Goal: a lattice parameter b of 8.051 Å for Al4SbAs3 (Amm2), within 0.010 Å, by choosing the share of As replaced by P. Method: PBEsol, run in GPAW 26.7.0. Runs are available only at 0, 33.3, 66.7 and 100 %.

At 33.3 %, the first run yields 8.135 Å.

We are above the target. To learn the direction, a second run is needed. At 0 % it gives 8.212 Å.

By a linear estimate, the target lies at about 70 %. The nearest setting available is 66.7 %, which yields 8.057 Å.

This meets the target within the tolerance. The search took three runs.